The question: which of 8 crystals of space group Cm has a band gap of 2.18 eV, within 0.09 eV? The band gap is calculated with r2SCAN in GPAW, for one candidate at a time. For each candidate we already have the mean atomic mass:

| candidate | mean atomic mass (u) |
|---|---|
| AlNiCu3 | 55.3 |
| NaLiY2S4 | 42.0 |
| Ag2SbPS6 | 56.1 |
| MgZnGe2O6 | 33.1 |
| CuAu2Sn3 | 135.6 |
| Ta3Nb3As5P | 102.3 |
| MgZnSi2GeO8 | 26.7 |
| SiGe2C | 46.3 |

We use a rule from earlier results for crystals of space group Cm. A higher mean atomic mass usually comes with a smaller band gap. This guides the choice.

Our first choice is CuAu2Sn3. The calculation gives 0.00 eV. The value falls short. We choose Ag2SbPS6 next, since its mean atomic mass, 56.1 u, is lower. It gives 1.08 eV. That is too low. So we pick a crystal with a lower mean atomic mass: MgZnSi2GeO8, whose mean atomic mass is 26.7 u. It gives 3.18 eV. A straight line through the last two results puts the target at a mean atomic mass of about 40.7 u. Of the candidates left, NaLiY2S4 comes nearest, at 42.0 u, and it gave 2.15 eV. The search ends here. This crystal is the one.